For Sc2AlInN4 (Pmmm), the minimum direct gap depends on pressure. Which value gives 1.989 eV, within 0.005 eV? HSE06 calculations in VASP 6.6.1 decide. All structures come from an earlier relaxation with PBEsol. Each run must use one of the listed settings. These are 0, 5, 10, 15 and 20 GPa.

First try: 0 GPa. This gives 2.006 eV. Because the first run sat at the end of the range and came out too high, only one side can be searched. 10 GPa is tried next. It yields 1.962 eV. Draw a straight line through the last two results. It hits the target at about 3.9 GPa. We run the nearest setting, 5 GPa, and get 1.986 eV. The result matches 1.989 eV within the tolerance. We stop here.

For reference, every run is listed below in sequence.

| pressure (GPa) | minimum direct gap (eV) |
|---|---|
| 0 | 2.006 |
| 10 | 1.962 |
| 5 | 1.986 |